**Volume per atom of SiSnC2 (P6_3mc) tuned by strain along [0001] under uniaxial stress**

Calculations with PBE in the unnamed code were used to find the strain along [0001] under uniaxial stress that brought the volume per atom of SiSnC2 (P6_3mc) to 13.205 Å³, within 0.007 Å³. Only the settings -1.5, -1, -0.5 and 0 % were available for runs.

Started at -0.5 %. Result: 13.305 Å³.

The value so far was too high. Since stretching a crystal usually gives it more volume, the next run used -1.5 %, on the side this pointed to, and gave 13.210 Å³.

The result lay within the tolerance, so the search stopped there.